At what biaxial strain in the (100) plane does the electronic permittivity of Al2GaP3 (I-4m2) come to 9.028, to within 0.006? I looked for it with PBEsol, run in VASP. The runs are limited to -2, -1, 0, +1 and +2 %.

Starting at 0 %, I got 9.046.

That lies above the target. A second run at +2 % was needed to find the direction. It gives 9.174.

Wrong direction. At -1 %, on the other side, the result is 9.017.

So there is no setting that works. 9.028 lies between what -1 % and 0 % give, and they are adjacent. Both results are outside the tolerance. Of the two, -1 % is closer at 9.017. A straight-line estimate gives about -0.6 % for the target.

This table gives each run in the order I made it.

<table>
<tr><th>strain (%)</th><th>electronic relative permittivity</th></tr>
<tr><td>0</td><td>9.046</td></tr>
<tr><td>2</td><td>9.174</td></tr>
<tr><td>-1</td><td>9.017</td></tr>
</table>